The following runs, performed with PET-OMAD-S in UPET 0.3.1, seek the biaxial strain in the (001) plane that brings the volume per atom of HfTiCN (P4/mmm) to 10.827 Å³, with a tolerance of 0.010 Å³. Calculations are available only at the following settings: 0, +0.5, +1 and +1.5 %.

Starting at 0 %, the value obtained is 10.742 Å³.

So far the result is too low. It is known that stretching a crystal usually gives it more volume. The search therefore moves to +1 %, which yields 10.921 Å³.

From the last two runs, a linear estimate puts the target at about +0.47 %. Of the settings available, +0.5 % lies closest, and there the result is 10.831 Å³.

This value meets the target of 10.827 Å³ within the tolerance, which concludes the search.